This search covers 10 crystals of space group Cm that contain arsenic. It seeks a band gap of 0.7 eV (tolerance 0.1 eV) and calculates it with TPSS in VASP for one candidate at a time. Structures were relaxed beforehand with PBE. The candidates and their known mean atomic masses:

```
candidate       mean atomic mass (u)
Nb3AsP2                         69.3
AlGa2As3                        65.2
AlGa2In2Sb3As2                  91.1
Al5GaAs4P2                      47.2
AlIn4AsP4                       68.5
AlIn4AuAs5P                     90.7
GaIn2Sb2As                     103.0
AlGa5As6                        68.8
AlGa2InAs4                      72.6
AlGa2In2As5                     77.1
```

The choice is guided by earlier results for crystals of space group Cm that contain arsenic: where the mean atomic mass is higher, the band gap is mostly smaller.

The search starts with Nb3AsP2, which gives 0.0 eV.

That is too low, so a crystal with a lower mean atomic mass is next: AlGa2As3, at 65.2 u. It gives 0.7 eV.

This is the crystal the search was for, and no further candidate is checked.